The aim was to find the biaxial strain in the (001) plane that brings the strain normal to the plane of Cu2ZnSnS4 (I-4) to −1.94 %, within 0.20 %. The calculations used PBEsol in GPAW. Calculations are available only at -1.6, -0.8, +0.8 and +1.6 %.

The initial run at −0.8 % resulted in 1.02 %.

So far the result is too high. It is known that a crystal that is stretched in a plane usually gets thinner across it. The search therefore moves to +0.8 %. There the value is −1.03 %.

From the last two runs, a linear estimate puts the target at about +1.51 %. The run at the nearest setting, +1.6 %, yielded −2.07 %.

This meets the tolerance. In total, the search required three runs.